**Finding a crystal with a set formation energy among crystals that contain strontium**

The task is to find, among 13 crystals that contain strontium, one whose formation energy is -0.5880 eV/atom, within 0.1000 eV/atom. Candidates are calculated one after another with MACE-MPA-0 in MACE.

We start from the volume per atom of each candidate, known from earlier calculations:

```
candidate               volume per atom (Å³)
SrTiO3 (P6_3/mmc)                     12.697
BaSrZrHfO6 (I-4)                      14.664
Sr4ZrHf2NbO12 (I4/mmm)                14.188
SrZrRu2Si2 (P4mm)                     20.375
Sr2TiPtO6 (I4/m)                      12.553
SrMg2 (P6_3/mmc)                      31.494
Cs3Sr (Cu3Au type)                    96.036
SrLi2Ta2O7 (I4/mmm)                   12.362
Sr2IrS2O2 (Imm2)                      18.988
SrHfZn2 (P4/mmm)                      22.837
SrYGaO4 (I4mm)                        12.931
Sr2FeH6 (Fm-3m)                       11.343
Sr5Si3 (I4/mcm)                       32.070
```

We choose candidates with one rule in mind: in earlier results for crystals that contain strontium, those with a larger volume per atom mostly had a higher formation energy.

We start with SrYGaO4. Its formation energy comes out as -2.8172 eV/atom. The result is below the target, which points to a crystal with a larger volume per atom. For Sr5Si3, with a volume per atom of 32.070 Å³, the value obtained is -0.4006 eV/atom. Following a straight line through the last two points, we look for a volume per atom near 30.586 Å³. That leads to SrMg2 (31.494 Å³), with a result of -0.0999 eV/atom. The result for SrMg2 moved away from the target, against the rule of thumb, so the volume per atom is not all that counts. The search goes on. Since the result was above the target, I moved to a smaller volume per atom and took SrHfZn2 (22.837 Å³). This gave -0.0967 eV/atom. This step, to SrHfZn2, went against the expected trend and away from the target. So the volume per atom is only part of the picture, and the search continues. With the result too high, BaSrZrHfO6 came next because of its smaller volume per atom (14.664 Å³). It gave -3.4547 eV/atom. From the last two results, a linear estimate places the target at a volume per atom of about 21.641 Å³. Among the candidates left, SrZrRu2Si2 with 20.375 Å³ is nearest. It gives -0.5916 eV/atom. The result is close enough to -0.5880 eV/atom, so we have found the crystal we were after.